Target: in-plane stress of LiCuBr2 (P-4m2) equal to 0.16 GPa, tolerance 0.03 GPa. Variable: biaxial strain in the (001) plane. Method: r2SCAN+D3(BJ). Program: GPAW. Runs are available only at the following settings: -1.5, -0.75, +0.75 and +1.5 %.

First run: setting +1.5 %, result 0.30 GPa. As more stretching needs more tensile stress, a value that is too high indicates on which side to continue. The next run uses +0.75 % and yields 0.16 GPa. At +0.75 %, with 0.16 GPa, the condition is fulfilled, and the search ends after two runs.